Density across crystals that contain tellurium: finding a suitable candidate

This search covers 10 crystals that contain tellurium. The goal is a density of 5.743 g/cm³ within 0.030 g/cm³, and candidates are calculated one after another using BEEF-vdW in VASP 6.6.1.

The candidates and their known mean atomic mass are listed below.

| candidate | mean atomic mass (u) |
|---|---|
| ScAuTe2 (R-3m) | 124.3 |
| PbTe (CsCl type) | 167.4 |
| Zr3Te5Se (R3) | 110.1 |
| Cu2GeTe3 (Imm2) | 97.1 |
| Ti3Te5Se (R3) | 95.6 |
| Cu2SiTe3 (Imm2) | 89.7 |
| Cu2HgSnTe4 (Fmm2) | 119.6 |
| Cu2HgSnTeSeS2 (Cm) | 89.6 |
| SiTe2 (CdI2 type) | 94.4 |
| Mg2TeSe (I-42d) | 63.8 |

We rely on a trend seen earlier for crystals that contain tellurium: where the mean atomic mass is higher, the density is mostly higher as well. This helps decide which candidate comes next. Run 1: Cu2GeTe3, giving 5.665 g/cm³. That is below the target, so the next candidate should have a higher mean atomic mass: Zr3Te5Se, whose mean atomic mass is 110.1 u. It gives 5.761 g/cm³. This is close enough to the target, and the search among the candidates ends here after two runs.